This entry records a search for the thickness of a film with (11-20) faces at which ZnSiAsP (R3m) attains a mean nearest-neighbour distance of 2.2559 Å to within 0.0040 Å, using PBE in GPAW. For this question the available runs cover 3.9, 5.8, 7.8 and 9.7 Å only.

The first run, at 7.8 Å, gives 2.3213 Å.

That is above the target, but one run alone does not reveal the direction to take. A second run at 3.9 Å yields 2.2560 Å. With this the result falls inside the tolerance, so no further runs are needed.